# Worked example: a target mean nearest-neighbour distance among crystals of space group I4mm

Problem: 12 crystals of space group I4mm are candidates for a mean nearest-neighbour distance of 2.115 Å, within 0.040 Å. We calculate them one by one with PBE in CP2K. The mean atomic mass of each candidate is already known:

| candidate | mean atomic mass (u) |
|---|---|
| TiTaNbSi3 | 67.66 |
| ZrMoSe5 | 83.15 |
| MgTi2PbO6 | 42.32 |
| HfTi2CN2 | 52.37 |
| HfMoGe | 115.69 |
| TaNbS5 | 62.02 |
| NiIrRuSi6 | 57.83 |
| WSnO5 | 54.65 |
| WSiO5 | 41.70 |
| Ta3NbGe4Bi2Sb2 | 132.31 |
| TiTaVC3 | 52.63 |
| WGeO5 | 48.07 |

Guide: in earlier results for crystals of space group I4mm, the mean nearest-neighbour distance is mostly larger where the mean atomic mass is higher. Candidate 1 is HfMoGe, which gives 2.795 Å. Too high, so the next pick has a lower mean atomic mass: TaNbS5, 62.02 u, giving 2.326 Å. The result is above the target, so we move to a lower mean atomic mass and take MgTi2PbO6, at 42.32 u. Result: 1.948 Å. A straight line through the last two results puts the target at a mean atomic mass of about 51.02 u. Of the crystals left, HfTi2CN2 comes nearest (52.37 u), and it gives 2.122 Å. The search ends at HfTi2CN2, which gives 2.122 Å, after four runs.